**Screening crystals that contain titanium for a target Young's modulus**

Goal: find which of 12 crystals that contain titanium has a Young's modulus of 73.74 GPa, within 5.00 GPa. We calculate the Young's modulus one candidate at a time with CHGNet 0.3.0 in the chgnet package.

For each candidate, the volume per atom is already known from earlier calculations. The table collects these values.

<table>
<tr><th>candidate</th><th>volume per atom (Å³)</th></tr>
<tr><td>La2TiFeO6 (P4/mmm)</td><td>12.4</td></tr>
<tr><td>TiO2 (P4_2/mnm)</td><td>10.7</td></tr>
<tr><td>ZrTiCoNiO6 (R3)</td><td>11.1</td></tr>
<tr><td>TiV3O8 (P2/m)</td><td>10.4</td></tr>
<tr><td>Sc2TiBiO6 (R3)</td><td>12.7</td></tr>
<tr><td>MgTiO3 (Imma)</td><td>10.4</td></tr>
<tr><td>HfTiNi2O6 (R3)</td><td>10.9</td></tr>
<tr><td>TiW2 (Fmmm)</td><td>16.2</td></tr>
<tr><td>TiZnNi3SiO8 (R3m)</td><td>10.3</td></tr>
<tr><td>TiVO4 (Pmmm)</td><td>10.5</td></tr>
<tr><td>Hf2TiTaO8 (P2)</td><td>13.5</td></tr>
<tr><td>Hf2TiNbO8 (P-42m)</td><td>10.9</td></tr>
</table>

Among crystals that contain titanium, a larger volume per atom mostly goes with a lower Young's modulus, according to earlier results. The search uses this to pick candidates. We start with Hf2TiNbO8 and get 136.94 GPa. The result lies above the target. Next is Hf2TiTaO8, whose volume per atom is larger (13.5 Å³), and it yields 73.69 GPa. That settles it. This crystal is the one sought, found after two runs.